The aim here is to find at which biaxial strain in the (001) plane the volume per atom of LiCl (rock salt) comes to 17.51 Å³, within 0.04 Å³. I answer this with PET-OMat-S calculations in UPET. Calculations can be carried out only at the following settings: 0, +1.2, +2.4 and +3.6 %.

I began at 0 % and obtained 17.00 Å³. It is known that stretching a crystal usually gives it more volume. As my value so far was too low, I moved to +2.4 %, where the calculation gave 17.49 Å³. This is close enough to 17.51 Å³ to fall within the tolerance, so no further runs were needed.